We have 11 sheets that contain germanium and want one whose electron affinity is 3.879 eV, give or take 0.080 eV. The electron affinity is calculated with r2SCAN+rVV10 in VASP, one candidate at a time. The crystal structures were relaxed beforehand with PBE+D3(BJ). Earlier calculations already give the band gap of each candidate, listed below.

\begin{tabular}{lrr}
\hline
candidate & form & band gap (eV) \\
\hline
CrGeTe3 & 2 layers & 0.52 \\
SiGe2P3 & 2 layers & 1.05 \\
NaGeI3 & 2 layers & 2.86 \\
GeSn2Se6 & single layer & 0.60 \\
GeSnS4 & single layer & 1.23 \\
GeSnSe4 & 2 layers & 0.36 \\
GeAsSe & single layer & 2.21 \\
CdGeI4 & 3 layers & 2.18 \\
GeS2 & single layer & 1.83 \\
GeP & single layer & 1.94 \\
GeSn3Se8 & 2 layers & 0.50 \\
\hline
\end{tabular}

Among sheets that contain germanium, a larger band gap has mostly gone with a smaller electron affinity in earlier results, so that is our guide here.

The search opens with CrGeTe3. Its electron affinity is 4.595 eV.

That is too high, so we moved to a crystal with a larger band gap: GeSnS4, at 1.23 eV. It gives 5.568 eV.

The result for GeSnS4 moved away from the target, against the rule of thumb, so the band gap is not all that matters. We carry on with the search. To bring the value down to the target, we chose a crystal with a larger band gap, namely NaGeI3 at 2.86 eV. The result is 3.324 eV.

Drawing a straight line through the two latest results, the target should sit at a band gap of roughly 2.46 eV. Among those left, GeAsSe is nearest at 2.21 eV. Its result is 3.726 eV.

A straight line through the last two results puts the target at a band gap of about 1.96 eV. Of the candidates left, GeP comes closest, with 1.94 eV, and it gives 3.924 eV.

With that, we have found the crystal we wanted, and no further candidates need checking.